# The strain along [001] under uniaxial stress at which Pb2SeS (P4/mmm) has the wanted volume per atom

I looked for the strain along [001] under uniaxial stress at which the volume per atom of Pb2SeS (P4/mmm) hits 28.67 Å³ (tolerance 0.01 Å³), using CHGNet 0.3.0 in the chgnet package. Runs are only available at 0, +0.8, +1.6 and +2.4 %.

A first run at 0 % gives 28.54 Å³. Since stretching a crystal usually gives it more volume and the value so far is too low, +1.6 % is the next setting to try. It gives 28.66 Å³. That meets the target of 28.67 Å³ within the tolerance, so no further runs are needed.